The target is an elastic constant C11 of 129.7 GPa for Ge (diamond), with a tolerance of 1.0 GPa. We vary the pressure and calculate each setting with PET-OMAD-S in UPET 0.3.1. We can run the calculation at 0, 1.5, 3, 4.5 and 6 GPa, and at no other setting.

A first run at 3 GPa yields 115.4 GPa. The result lies below the target, but a single run says nothing about the direction. A second run at 6 GPa gives 129.1 GPa. That is close enough to the target of 129.7 GPa, and the search stops after two runs.